This section determines, by PBEsol calculations in VASP 6.6.1, the strain along [001] under uniaxial stress that brings the volume per atom of CeCoSi (P4/nmm) to 17.342 Å³ with a tolerance of 0.007 Å³. The set of permitted settings is limited to -0.75, 0, +0.75 and +1.5 %, and any run must use one of these.

The search begins at 0 %, where the value is 17.390 Å³.
It is known that stretching a crystal usually gives it more volume. With the present value too high, the search therefore moves to -0.75 %, which returns 17.343 Å³.
The result is within tolerance, which concludes the search.